The aim is the pressure at which the minimum direct gap of CaC2 (I4/mmm) comes to 2.04 eV, within 0.02 eV. The runs use PBEsol in VASP. The accessible settings are limited to 0, 2, 4, 6 and 8 GPa.

Run one, at 0 GPa: 2.17 eV.
The opening run, at an extreme setting, gave too high a value. That leaves settings on a single side. Next is 4 GPa, with a result of 1.99 eV.
Drawing a straight line through the last two points puts the target near 2.9 GPa. At 2 GPa, the nearest available setting, the value is 2.07 eV.
No available setting reaches 2.04 eV within tolerance. The target lies between the results for 2 GPa and 4 GPa, and 2 GPa is the closer, at 2.07 eV. A linear estimate places the target at about 2.7 GPa.